## Matching a required elastic constant C33 within crystals of space group I-4m2 that contain phosphorus

We search 10 crystals of space group I-4m2 that contain phosphorus for an elastic constant C33 of 92.46 GPa within 2.00 GPa, running r2SCAN in the unnamed code on one candidate after another. The following table gives the mean nearest-neighbour distance of the candidates, taken from earlier calculations.

| candidate | mean nearest-neighbour distance (Å) |
|---|---|
| Ga2CuPS2 | 2.31 |
| Ga2CuPSe2 | 2.38 |
| Ga3As2P | 2.41 |
| In3AsP2 | 2.58 |
| In3Sb2P | 2.72 |
| Al3As2P | 2.42 |
| In5Sb2P3 | 2.64 |
| In5Bi2P3 | 2.66 |
| AlGa2P3 | 2.36 |
| In5As2P3 | 2.58 |

Earlier results show a trend within crystals of space group I-4m2 that contain phosphorus. A larger mean nearest-neighbour distance mostly comes with a lower elastic constant C33, which points to the next candidate. First, Al3As2P yields 122.77 GPa. Above target. Next comes In3AsP2, with a larger mean nearest-neighbour distance (2.58 Å), and the result is 92.80 GPa. This crystal satisfies the target of 92.46 GPa within the tolerance, and the search closes after two runs.